For CaTiO3 (cubic perovskite), the pressure is varied until the density reaches 4.08 g/cm³ within 0.01 g/cm³. Each run is a PBEsol calculation in GPAW 26.7.0. The data set covers 0, 1.5, 3 and 6 GPa and no intermediate settings.

Starting at 3 GPa gives a value of 4.02 g/cm³. It is known that pressure raises the density. With the current value too low, the next setting is 6 GPa, and it gives 4.08 g/cm³. Since this lies within the tolerance of the target, no further runs are needed.